The task: among 11 crystals of four elements, find one with a net spin moment per atom of 0.967 μB, within 0.040 μB. Each candidate takes an LDA calculation in Quantum ESPRESSO, run one after another. The structures themselves were relaxed with PBE, not with the method used for the values.

Earlier calculations give the density of states near the Fermi level of each candidate:

```
candidate,DOS within 0.2 eV of the Fermi level (states/eV per atom)
VZnSO2 (P4/mmm),0.455
MnCoPd3Pt3 (Pmm2),1.342
Sr2MnPtO6 (P4/mmm),0.610
LiFePd2O4 (C2/m),0.503
Sr2NbRuO6 (I4/m),0.406
Nb2VCN2 (I4mm),0.727
MnFeNiPt (P4mm),1.942
NaCoCuS2 (P3m1),0.814
Sr2NbRuO6 (P4/mmm),0.415
VCdSO2 (P4/mmm),0.471
Mn6Cd2CN (P4/mmm),1.085
```

Earlier results show a rule for crystals of four elements: if the density of states near the Fermi level is higher, the net spin moment per atom is mostly larger too. The choice follows this rule. We start with VCdSO2. Its net spin moment per atom comes out as 0.108 μB. Too low. We pick a crystal with a higher density of states near the Fermi level, MnCoPd3Pt3 (1.342 states/eV per atom), and get 0.951 μB. That is close enough to the target of 0.967 μB, so this crystal is the answer.